At which pressure does the Drude plasma energy of Cr (bcc) reach 7.425 eV, within 0.010 eV? This question is answered by calculations with r2SCAN in VASP. Only the settings 0, 3, 6 and 9 GPa can be used in the calculations.

A first calculation is made at 0 GPa. The result is 7.213 eV.

An extreme setting was tried first. Its result falls short of the target, which leaves settings on one side only. Next: 6 GPa, with 7.423 eV.

This agrees with the target of 7.425 eV within the tolerance, which concludes the search after two runs.